**Finding the biaxial strain in the (010) plane that gives HfTe5 (Cmcm) the wanted strain normal to the plane**

The target was a strain normal to the plane of 1.4 % for HfTe5 (Cmcm), with a tolerance of 0.1 %, and the setting to find was the biaxial strain in the (010) plane. All runs used SevenNet-0+D3(BJ) in SevenNet. I was limited to runs at -2, -1, +1 and +2 %, so no intermediate settings were tried.

The first run, at -1 %, gave 0.7 %.

The result so far was too low, and a crystal that is stretched in a plane usually gets thinner across it. That pointed to -2 % as the next setting, which gave 1.4 %. With that run inside the tolerance, the search was complete after two runs.